The question is which biaxial strain in the (100) plane gives ReW (Cmmm) a volume per atom of 15.645 Å³, allowing a deviation of 0.030 Å³. I answer it with ABINIT, at the PBE level. Only the settings -2, -1, 0, +1 and +2 % are open to calculation.

Beginning with 0 %, I get 15.586 Å³. The value so far is too low. Since stretching a crystal usually gives it more volume, I move to +1 %, which gives 15.727 Å³. I end the search without a match. Between 0 % and +1 %, two neighbouring settings, the result passes 15.645 Å³, yet both fall outside the tolerance. Of the two, 0 % comes closest with 15.586 Å³. Interpolating linearly, I place the target at about +0.4 %.